### Matching a wanted electron affinity within a set of films that contain lithium

Which of these 11 films that contain lithium has an electron affinity of 3.709 eV, within 0.100 eV? To find out, we calculate the electron affinity candidate by candidate, with PBE in CP2K 2026.2. We take the crystal structures as relaxed earlier with PBEsol.

The table below summarizes the band gap of each candidate, taken from earlier calculations.

| candidate | crystal structure | film | band gap (eV) |
|---|---|---|---|
| NaLiCl2(110) | P4/mmm | 8.1 Å | 5.41 |
| LiAgCl2(10-10) | R-3m | 4.3 Å | 1.53 |
| Li2HCl(11-20) | R-3m | 11.6 Å | 3.79 |
| Li2ZrN2(10-11) | P-3m1 | 7.5 Å | 1.03 |
| LiCrPBr(11-20) | P3m1 | 5.3 Å | 0.36 |
| LiBr(10-10) | wurtzite | 10.7 Å | 4.93 |
| Li2BrCl(11-20) | P3m1 | 4.0 Å | 5.54 |
| LiCo2AgO4(010) | C2/m | 5.7 Å | 0.21 |
| CaLi2GeO4(100) | I-42m | 5.1 Å | 3.45 |
| LiGaO2(11-20) | R-3m | 7.3 Å | 2.46 |
| Li2TaNbO6(010) | Amm2 | 9.8 Å | 3.09 |

Earlier results for films that contain lithium show that those with a larger band gap mostly have a smaller electron affinity. We use this to guide the choice of candidates.

We begin with Li2BrCl(11-20), which gives 2.087 eV. Since the value is too low, the next candidate should have a smaller band gap. We take LiGaO2(11-20), with 2.46 eV, which gives 3.357 eV. The last two results give a linear estimate. The target should lie at a band gap of about 1.61 eV. Among those left, LiAgCl2(10-10) is closest at 1.53 eV. It yields 3.731 eV. Since this falls within the tolerance, this crystal is the answer, found after three runs.